Calculations with PBE in the unnamed plane-wave code search 11 crystals that contain zinc for a maximum zone-centre phonon frequency without LO shift of 279.1 cm⁻¹, within 30.0 cm⁻¹. One candidate is calculated at a time. The mean nearest-neighbour distance of every candidate is known from earlier calculations. It is listed in the following table.

```
candidate          mean nearest-neighbour distance (Å)
MgZnSe2 (P4/mmm)                                 2.720
CaZnPI (R3m)                                     2.726
ZnSiO3 (Pmn2_1)                                  1.669
MgZnSe2 (P3m1)                                   2.511
Mg6Zn2CN (P4/mmm)                                2.339
ZnCu2Ag (Heusler)                                2.634
Cu2ZnSnS4 (I-4)                                  2.343
Zn2CdHgS4 (P3m1)                                 2.415
ZnBe3O4 (Amm2)                                   1.668
Mg3Zn4CdO8 (Pm)                                  2.002
Zn2TeSe (P-4m2)                                  2.552
```

For crystals that contain zinc, earlier results link a larger mean nearest-neighbour distance with a lower maximum zone-centre phonon frequency without LO shift in most cases. The choice of the next candidate followed this rule.

ZnCu2Ag is calculated first. Its maximum zone-centre phonon frequency without LO shift comes out as 187.4 cm⁻¹. The result is below the target. So the next candidate has a smaller mean nearest-neighbour distance: MgZnSe2 (P3m1), at 2.511 Å. It gives 280.6 cm⁻¹. The crystal meets the condition. The search took two runs.